I looked for the share of Si replaced by Sn at which SiGe (wurtzite) has a density of 5.102 g/cm³, allowing 0.090 g/cm³ either way, and used GFN1-xTB in tblite for every run. Runs can be done at 0, 33.3, 66.7 and 83.3 % and at no other setting.

The search began at 83.3 %, with a result of 5.387 g/cm³.

My first run used a setting at one end of the available range, and its value was already too high. That left only the settings on one side, so I ran 66.7 % next, which gave 5.118 g/cm³. Since this lies within the tolerance, no further runs were needed. The search took two runs in total.